The task is to find which of 16 crystals of space group I4/mmm comes to a volume per atom of 20.46 Å³, allowing 0.70 Å³. The candidates are calculated with PBEsol in VASP 6.6.1, one at a time. Each candidate's mean atomic mass is known in advance and appears in the table below.

| candidate | mean atomic mass (u) |
|---|---|
| Zr3Hf2O10 | 53 |
| MnPb2O4 | 76 |
| CoPd2Si6 | 49 |
| KFe2P2 | 43 |
| InPb2 | 176 |
| BaIn4 | 119 |
| ZrTi2CN2 | 38 |
| MnNi2Cu2 | 60 |
| Pr2AuO4 | 78 |
| NiCu2 | 62 |
| TiAgGe | 76 |
| CsO2 | 55 |
| CoNi4Si10 | 38 |
| EuRh2As2 | 102 |
| Lu2CuO4 | 68 |
| MnGaNi2 | 61 |

For crystals of space group I4/mmm, previous calculations suggest that a higher mean atomic mass usually goes together with a larger volume per atom. The search made use of this trend. The search starts with BaIn4, which gives 29.27 Å³. The value is too high. The next choice is therefore Lu2CuO4, which has a lower mean atomic mass of 68 u, and its result is 11.64 Å³. A straight line through the two latest results points to a mean atomic mass near 94 u. The remaining candidate closest to this is EuRh2As2 (102 u). The calculation yields 17.94 Å³. Since no untried candidate has a mean atomic mass between 102 u and 119 u, which is where the results and the search rule place the wanted crystal, the search ends without a result. EuRh2As2 came closest, with 17.94 Å³.